Problem: find the biaxial strain in the (0001) plane at which the phonon-limited hole mobility at 300 K normal to the strained plane of HfSe2 (CdI2 type) reaches 64.3 cm²/(V s) within 2.0 cm²/(V s). The phonon-limited hole mobility at 300 K normal to the strained plane is calculated with r2SCAN+D3(BJ) in VASP. The mobility also draws on other calculations: HSE06 bands from VASP, and GGA electron–phonon couplings from Quantum ESPRESSO. Runs can be performed at -0.75, 0, +0.75 and +1.5 %, and at no other setting.

The search begins at 0 %, where the value obtained is 43.6 cm²/(V s). Result below target, direction unknown. Second run at −0.75 %: 38.3 cm²/(V s).

Wrong direction. Next run at +0.75 %, on the opposite side: 64.1 cm²/(V s). With this result the target of 64.3 cm²/(V s) is reached within the tolerance, and the search stops.